## The mean nearest-neighbour distance of crystals that contain tin: a screening study

Among 11 crystals that contain tin, a crystal with a mean nearest-neighbour distance of 2.14 Å, within 0.03 Å, is sought. Each candidate is calculated in turn with PBEsol using VASP 6.6.1.

For every candidate, the mean atomic mass is known in advance, as listed here.

| candidate | structure | mean atomic mass (u) |
|---|---|---|
| Cu2SiSnO6 | R3 | 36.99 |
| TaGeSnC | Pmm2 | 96.08 |
| GeSnN2 | Ima2 | 54.84 |
| NiAg4PdSn2 | P-4m2 | 104.25 |
| Sn2Pb2TeSe2S | Pmmm | 121.18 |
| BaNiWSnO6 | F-43m | 59.46 |
| Pt2SiSn | Pmc2_1 | 134.24 |
| Hf2SiSnO8 | P-1 | 52.65 |
| CoCuSn2 | P-6m2 | 89.97 |
| PdPtSn2 | Pmn2_1 | 134.73 |
| SrSn2PbO6 | Amm2 | 62.82 |

As a guide, earlier data on crystals that contain tin show that the mean nearest-neighbour distance is mostly larger for those whose mean atomic mass is higher.

1. The calculation for PdPtSn2, chosen first, gives a mean nearest-neighbour distance of 2.66 Å.
2. With the result too high, the search turns to a lower mean atomic mass. CoCuSn2, with 89.97 u, gives 2.53 Å.
3. This is above the target, so the next candidate has a lower mean atomic mass: Hf2SiSnO8, with a mean atomic mass of 52.65 u. It gives 1.91 Å.
4. Linear estimation from the last two results places the target near a mean atomic mass of 66.49 u. The closest remaining candidate is SrSn2PbO6, at 62.82 u, which gives 2.15 Å.

This crystal therefore meets the criterion, and the search stops after four runs.